The question was which of these 13 crystals that contain silicon has an effective hole mass of 2.2 mₑ, give or take 0.1 mₑ. I ran the candidates one by one with LDA in GPAW. All crystal structures come from an earlier relaxation with r2SCAN. Below is what earlier calculations give for the band gap of each candidate.

```
candidate	band gap (eV)
VCoSi (half-Heusler)	0.52
CdSiAs2 (I-42d)	0.41
Zn2SiSnO6 (R3)	2.11
LuYSi2O7 (C2/c)	4.58
Si2GeSnO8 (P-1)	2.53
TiSi2O6 (C2)	4.25
ZrSi2GeO8 (Cm)	3.65
HfSi5C6 (P3m1)	1.02
SnSiO4 (P-42_1m)	2.07
ZnSiAs2 (I-42d)	0.97
Si4SnC5 (P3m1)	0.74
Hf3Si6Ge3N16 (P1)	2.94
Zr3Si5C8 (P-4)	0.32
```

Earlier results help here. For crystals that contain silicon, those with a larger band gap mostly show a larger effective hole mass. So the band gap guides the search.

I started with SnSiO4, which gave 1.5 mₑ. The result was below the target. So I went to a larger band gap and chose Hf3Si6Ge3N16 (2.94 eV). That gave 2.2 mₑ. That matches 2.2 mₑ within the tolerance. This is the one. It took two runs.